For Mg3TeSe2 (P3m1) I look for the biaxial strain in the (0001) plane that brings the density to 3.519 g/cm³, give or take 0.005 g/cm³, using PBEsol in VASP 6.6.1. Runs are possible at -1.5, -0.75, 0, +0.75 and +1.5 % only, so I have to work with those points.

Starting point: 0 %, giving 3.493 g/cm³.
The value so far is too low. Since stretching a crystal usually lowers its density, I moved to −0.75 %, which gives 3.520 g/cm³.
Close enough to 3.519 g/cm³. I stop the search after two runs.